Calculations with MEAM in LAMMPS are used to find the biaxial strain in the (10-10) plane at which the density of Ti (P6/mmm) is 4.497 g/cm³, within 0.008 g/cm³. Only the settings 0, +1, +2 and +3 % are accessible to the calculations.

The search begins at 0 %, where the value is 4.552 g/cm³. The current value is too high. It is known that stretching a crystal usually lowers its density. The search therefore moves to +1 %, which yields 4.498 g/cm³. With this result inside the tolerance, the search ends.